Solving for the pressure at which AlP (zinc blende) reaches a target minimum direct gap

The question is at which pressure the minimum direct gap of AlP (zinc blende) reaches 3.535 eV. A tolerance of 0.020 eV is allowed. Calculations with PBE in Elk 10.4.9 answer it. The structures used here come from a relaxation with PBEsol. Only the following settings can be computed: 0, 1.5, 3 and 6 GPa.

We start at 0 GPa. The result is 3.248 eV.

An extreme setting was tried first. The value there is too low. Only one direction is left open. Setting 3 GPa is run next. It yields 3.525 eV. This matches the target of 3.535 eV within the tolerance. The search ends after two runs.